Co (fcc): the biaxial strain in the (001) plane is sought at which the density equals 8.88 g/cm³ within 0.02 g/cm³. Runs use r2SCAN in VASP. The available settings are limited to -2.4, -1.2, 0, +1.2 and +2.4 %.

Starting at −1.2 %, the calculation gives 9.11 g/cm³. The result so far is too high, and stretching a crystal usually lowers its density. This points to +1.2 %, which gives 8.94 g/cm³. By a linear estimate the target lies at about +2.0 %. The next run is at the nearest available setting, +2.4 %: 8.87 g/cm³. The target is 8.88 g/cm³, and this result is within tolerance. The search ends after three runs.